Sought: the share of Si replaced by Ge that gives ZrHfCo4Si4 (Cmmm) a lattice parameter a of 5.2506 Å, within 0.0050 Å. All runs were made with LDA in VASP. No settings other than 0, 25, 50, 75 and 100 % were considered in the calculations.

The first run, at 25 %, gives 5.2213 Å. The result lies below the target. To find the direction, a second run is performed at 50 %, which yields 5.2528 Å. The deviation from the target is within the tolerance. The search was therefore closed. An interpolation between the runs gives about 48.3 % for exactly 5.2506 Å.